Sought: a crystal among 9 crystals that contain sulfur whose elastic constant C12 is 27 GPa, within 1 GPa. The elastic constant C12 is obtained with MACE-MPA-0+D3(BJ) in MACE 0.3.16, for one candidate at a time. Earlier calculations provide the mean nearest-neighbour distance of every candidate. The values are shown below.

```
candidate            mean nearest-neighbour distance (Å)
ZnHgS2 (R3m)                                        2.39
Mg2In2Te2S3 (P-3m1)                                 2.57
Bi2S3 (R-3m)                                        2.78
LiNbS3 (R3c)                                        2.35
Hf4SeS7 (P3m1)                                      2.54
TiSnS4 (P3m1)                                       2.50
Mg2ZnTe2S (P3m1)                                    2.59
CdHgSeS (P3m1)                                      2.59
BaTiSO2 (P4/mmm)                                    2.28
```

The choice was guided by earlier results for crystals that contain sulfur, in which the elastic constant C12 is mostly lower where the mean nearest-neighbour distance is larger.

1. First, CdHgSeS is calculated, giving an elastic constant C12 of 45 GPa.
2. With the result too high, Bi2S3 is taken next, as its mean nearest-neighbour distance of 2.78 Å is larger. It gives 27 GPa.

Bi2S3 meets the target with 27 GPa, after two runs.